Which pressure gives Hf3TiO8 (I-42m) a density of 9.15 g/cm³, within 0.03 g/cm³? Each run is a PBEsol calculation in Quantum ESPRESSO 7.5. Runs are limited to 0, 4, 8, 12 and 16 GPa.

First run at 16 GPa: 9.79 g/cm³.

The value so far is too high. Since pressure raises the density, the next setting is 12 GPa, which gives 9.64 g/cm³.

The last two points put the target near -1.1 GPa on a straight line. Run at 0 GPa, the nearest available, gives 9.16 g/cm³.

That is near enough to 9.15 g/cm³, so the search ends after three runs.

All runs described above are listed below in the order in which they were made.

| pressure (GPa) | density (g/cm³) |
|---|---|
| 16 | 9.79 |
| 12 | 9.64 |
| 0 | 9.16 |